Calculations with r2SCAN in the unnamed plane-wave code, made for one candidate at a time, are to find which of 11 crystals of two elements has a phonon-limited resistivity at 300 K of 5.67 μΩ cm, within 0.60 μΩ cm. The Drude plasma energy of every candidate is known from previous calculations and is collected in the following table.

```
candidate,Drude plasma energy (eV)
ZrC (rock salt),3.22
NiCu3 (I4/mmm),6.25
TiMo3 (Fm-3m),7.43
Ti2Pd (I4/mmm),4.57
Na2F (CdI2 type),3.96
MgAg (CsCl type),8.62
MoB (Cmcm),6.92
VW (Cmmm),7.16
HfH2 (I4/mmm),4.08
MoP2 (C2/m),2.65
TiRu (CsCl type),4.71
```

Among crystals of two elements, a higher Drude plasma energy has mostly gone together with a lower phonon-limited resistivity at 300 K in earlier results, and the choice of candidates follows this trend. First, ZrC is calculated. Its phonon-limited resistivity at 300 K comes out as 18.13 μΩ cm. Too high a result calls for a higher Drude plasma energy. The choice falls on Ti2Pd, whose Drude plasma energy is 4.57 eV, and it gives 15.39 μΩ cm. Since the value is too high, NiCu3 is chosen next for its higher Drude plasma energy of 6.25 eV. It yields 2.33 μΩ cm. The value falls short of the target, so the search moves to a lower Drude plasma energy, taking TiRu (4.71 eV). Its result is 5.33 μΩ cm. The value matches 5.67 μΩ cm within the tolerance, so this is the crystal sought.